The task is to find the strain along the line at right angles to a shortest lattice vector under uniaxial stress at which W2TeSe3 (single layer) has a mean nearest-neighbour distance of 2.531 Å, to within 0.002 Å. The calculations use Stillinger-Weber in LAMMPS 22 Jul 2025. Only the following settings are available for runs: -3, -1.5, 0, +1.5 and +3 %.

A first calculation at -3 % yields 2.519 Å. Because stretching a crystal usually moves its atoms apart, a result that is too low points toward 0 %. Running at 0 %, we obtain 2.542 Å. From a straight line through the last two points we estimate -1.4 %. The closest setting available is -1.5 %, giving 2.531 Å. This result is close enough to the target of 2.531 Å, and we stop here after three runs.